## Volume per atom of NbCr2MoN4 (P3m1) as a function of biaxial strain in the (0001) plane

We sought the biaxial strain in the (0001) plane at which the volume per atom of NbCr2MoN4 (P3m1) reaches 9.125 Å³ within 0.010 Å³, using PBEsol calculations in VASP 6.6.1. Calculations are available only at the following settings: 0, +0.5, +1 and +1.5 %.

The search started at 0 % with a result of 9.062 Å³. It is known that stretching a crystal usually gives it more volume. As the value so far was too low, the search moved to +1 %, where the result was 9.200 Å³. From a linear estimate based on the last two runs, the target should be reached near +0.46 %. The run at +0.5 %, the nearest available setting, gives 9.131 Å³. The tolerance is thus satisfied, and the search terminates after three runs.